# Thickness of a film with (111) faces as a route to a target electron affinity in K2S (antifluorite)

For K2S (antifluorite), the aim is an electron affinity of 0.915 eV, within 0.009 eV, and the thickness of a film with (111) faces needed for it is sought through calculations with HSE06@PBE in GPAW. Structural relaxation preceded these calculations and was done with LDA. Runs could be performed at 4.2, 8.3, 12.5 and 16.6 Å and at no other settings.

To begin with, a run at 8.3 Å gives 0.966 eV. With the result too high and no direction yet known, a second run is made at 16.6 Å, giving 0.892 eV. Next comes 12.5 Å, between 8.3 Å and 16.6 Å, whose results enclose the target. It gives 0.915 eV. Since this is within the tolerance of the target value, the search was complete after three runs.